# Screening crystals that contain indium by maximum zone-centre phonon frequency without LO shift

The question now is which of 12 crystals that contain indium has a maximum zone-centre phonon frequency without LO shift of 97 cm⁻¹, to within 20 cm⁻¹. I calculate the maximum zone-centre phonon frequency without LO shift with r2SCAN in the unnamed code, one candidate at a time.

From earlier calculations I already know the bulk modulus of each candidate:

```
candidate           bulk modulus (GPa)
MnInNiRh (Pmmm)                    157
Sc4AlInN6 (C2/m)                   213
InAlN2 (P4/mmm)                    221
Al3GaIn2As6 (P3m1)                  68
Ga2InN3 (Imm2)                     175
AlGaInAs3 (Cm)                      68
In3Pb (Cmmm)                        42
In3SbP2 (I-4m2)                     58
TaInO4 (P2/c)                      190
GaInO3 (P6_3/mmc)                  198
In3AsP2 (Imm2)                      65
In4SbAsP2 (Pm)                      57
```

I rely on a pattern seen earlier for crystals that contain indium: those with a higher bulk modulus mostly show a higher maximum zone-centre phonon frequency without LO shift.

1. Starting with In3AsP2, I get 326 cm⁻¹.
2. That is too high, so I turn to a crystal with a lower bulk modulus: In3Pb, at 42 GPa. It gives 100 cm⁻¹.

This is close enough to the target of 97 cm⁻¹, so I stop here with this crystal after two runs.